The aim is to find the share of Hf replaced by Nb at which SrHfO3 (Pnma) has a density of 7.2 g/cm³, to within 0.1 g/cm³. Each run uses PBEsol in CP2K. Results can be obtained at 0, 25, 50, 75 and 100 %, but not at intermediate settings.

A first calculation at 0 % yields 7.7 g/cm³. A value too high at the extreme setting leaves settings on one side only. Of these, 25 % comes next. Its result is 7.3 g/cm³. The search ends here, after two runs. The result is within the tolerance.